Tuning the minimum direct gap of AlGa4As5 (I-4) through the biaxial strain in the (001) plane

The aim of this part of the work was to locate the biaxial strain in the (001) plane for which the minimum direct gap of AlGa4As5 (I-4) equals 0.81 eV within a tolerance of 0.01 eV. The calculations were carried out with LDA in VASP. Since runs are possible only at 0, +0.5, +1 and +1.5 %, the answer is restricted to these values.

The first calculation, at +1 %, gives 0.66 eV.

Being too low, this result called for a second run to establish the direction of change. At +0.5 %, we obtain 0.73 eV.

The straight line defined by the last two results crosses the target at approximately −0.07 %, so the next run was made at 0 %, the nearest available setting. It yields 0.81 eV.

This value lies within the tolerance, so the search was complete after three runs.